### Choosing the pressure for a set lattice parameter c in Si5Ge2Sn3 (R3m)

The question is which pressure brings the lattice parameter c of Si5Ge2Sn3 (R3m) to 49.995 Å within 0.060 Å. It is answered by runs with LDA in CP2K. Runs are possible only at 0, 1.5, 3 and 6 GPa.

The search begins at 6 GPa, which gives 48.873 Å.

So far the value is too low. It is known that pressure usually shortens the lattice parameters. This points to 1.5 GPa as the next setting. The result is 49.674 Å.

By a straight line through the last two results, the target lies at about -0.3 GPa. The nearest setting available is 0 GPa. There the result is 49.993 Å.

The run at 0 GPa gives 49.993 Å, which meets the target. The search took three runs.